# Choice of biaxial strain in the (0001) plane for a target mean nearest-neighbour distance in HfSnS4 (P-3m1)

The biaxial strain in the (0001) plane at which the mean nearest-neighbour distance of HfSnS4 (P-3m1) equals 2.543 Å, to within 0.002 Å, is found by calculations in GPAW with LDA. Runs can be carried out at -1.2, 0, +1.2 and +2.4 % and at no other setting.

A first calculation at 0 % returns 2.532 Å.

The last result is too low, and stretching a crystal usually moves its atoms apart. Accordingly, +1.2 % is tried next. It yields 2.542 Å. The tolerance is met, so no further run is needed.